Finding the share of Te replaced by P that gives LaTe (rock salt) the wanted entropy at 298 K

Let's find which share of Te replaced by P brings the entropy at 298 K of LaTe (rock salt) to 42.69 J/(K·mol of atoms), within 0.60 J/(K·mol of atoms). The calculations use PBEsol in VASP. The set of possible runs is limited to 0, 25, 50, 75 and 100 %.

We start at 50 % and get 39.30 J/(K·mol of atoms). That's under the target, and a single run doesn't show the direction. So we try 75 %, and that gives 36.35 J/(K·mol of atoms). If we draw a straight line through the last two runs, it reaches the target at about 21 %. The nearest setting we can use is 25 %, and that gives 42.45 J/(K·mol of atoms). This result is within the tolerance, which ends the search.

Putting it all together, this table shows each run in the sequence we did them.

| share replaced (%) | entropy at 298 K (J/(K·mol of atoms)) |
|---|---|
| 50 | 39.30 |
| 75 | 36.35 |
| 25 | 42.45 |